# On the dependence of the volume per atom of InTlSe2 (I4/mcm) on biaxial strain in the (001) plane

The aim is to find, by calculation with LDA in VASP, the biaxial strain in the (001) plane for which the volume per atom of InTlSe2 (I4/mcm) equals 25.25 Å³ within 0.04 Å³. Calculations are available at -0.75, 0, +0.75 and +1.5 % and at no other settings.

Starting at 0 % gives a value of 24.72 Å³. It is known that stretching a crystal usually gives it more volume. Given a value that is too low, the search turns to +0.75 %, where the result is 24.98 Å³. Drawing a straight line through the two latest points, one expects the target at roughly +1.53 %. At +1.5 %, the nearest setting available, the calculation gives 25.24 Å³. That is close enough to the target of 25.25 Å³, so no further run is needed.